### Finding the biaxial strain in the (0001) plane at which NiSe (NiAs type) reaches a set in-plane stress

Search over biaxial strain in the (0001) plane for NiSe (NiAs type). Target in-plane stress: -3.62 GPa within 0.40 GPa. Each run is a PBE calculation in SIESTA 5.4.2. The choice is limited to -2, -1, +1 and +2 %. Runs at other settings are not possible.

The search starts at +1 %, which gives 1.84 GPa.

More stretching needs more tensile stress. The value so far is too high. So -2 % is tried next. It gives -3.88 GPa.

This is within the tolerance. The search ends here.

By interpolation, the setting for exactly -3.62 GPa is about -1.86 %.